Task: find the biaxial strain in the (001) plane at which the volume per atom of Al3Ag (P4/mmm) reaches 16.473 Å³, within 0.009 Å³. Calculations with EAM in LAMMPS 22 Jul 2025 answer this. Runs are possible only at -3, -2, -1 and 0 %.

A first calculation at 0 % returns 16.650 Å³.
The value so far is too high. Since stretching a crystal usually gives it more volume, the next setting is -1 %. It gives 16.544 Å³.
From the last two runs, a linear estimate gives roughly -1.7 %. -2 % is the nearest setting on offer, and it yields 16.470 Å³.
With 16.470 Å³, the run at -2 % meets the target. This took three runs in all.